### TiO2 (I4_1/amd): control of the density by variation of the pressure

For TiO2 (I4_1/amd), the pressure is sought at which a density of 4.060 g/cm³ is obtained, with a tolerance of 0.008 g/cm³. All runs were carried out with PBEsol in Quantum ESPRESSO. Runs are possible at 0, 2.5, 5 and 7.5 GPa only, and no other settings were considered.

The initial run is performed at 0 GPa and gives 3.902 g/cm³. The last value was found to be too low. This points to the side of 2.5 GPa, because pressure raises the density, and a value of 3.955 g/cm³ was obtained with that setting. Assuming a linear dependence between the last two points, the target would be reached at about 7.5 GPa. At 7.5 GPa, the nearest setting available, 4.061 g/cm³ is obtained. This is within the tolerance of the target, 4.060 g/cm³, and the search was ended after three runs.